The aim is to find the biaxial strain in the (001) plane at which the minimum direct gap of SrTi2PbO6 (Amm2) comes to 1.792 eV, within 0.030 eV. Calculations with PBE in VASP 6.6.1 are used for this. The crystal structures had been relaxed beforehand with a different method, PBEsol. Calculations are possible at -3, -2, -1 and 0 % and at no other settings.

At 0 %, the first calculation yields 1.695 eV.

Since the first run was made at an extreme setting and returned a value that was too low, the search can continue in one direction only. The next run used -1 % and gave 1.808 eV. This agrees with the target of 1.792 eV within the tolerance. The search stops.